Here it is shown how the share of Ga replaced by In can be found at which the shear modulus of AlGa4AsP4 (Cm) equals 43 GPa to within 1 GPa. Each run is a calculation with PET-OMat-S+D3(BJ) in UPET. For this question, the settings at which runs can be carried out are 0, 25, 50, 75 and 100 %, and no others.

The search is started at 100 %, where 32 GPa is obtained. A value that is too low was found at the first setting, which lies at the edge of the available range. All remaining candidates are on one side of it. 75 % is therefore chosen, and the result is 35 GPa. A linear estimate from the last two runs puts the target at about 8 %. Since the nearest setting that can be used is 0 %, the next run is made there. It gives 48 GPa. From the last two runs, a straight line gives about 29 % for the target. The closest available setting, 25 %, is chosen, and 43 GPa is found. The required accuracy has been reached, and the search is finished with four runs.